For InTe (I4/mcm), the strain along [001] under uniaxial stress is sought at which the reflectance at 589 nm amounts to 44.0 %, with a tolerance of 0.1 %. Calculations with SCAN in VASP serve to find it. Prior to these calculations, the structures had been relaxed with r2SCAN. The settings open to calculation are restricted to 0, +0.8, +1.6 and +2.4 %.

The first run, at 0 %, gives 44.3 %. A value that is too high was obtained in the first run, which used the end point of the range of settings. The remaining settings all lie on one side of it, and +0.8 % is taken next. It gives 43.9 %. Since this falls within the tolerance, the search is complete, two runs having been made. Interpolated between the runs, the setting for exactly 44.0 % is about +0.600 %.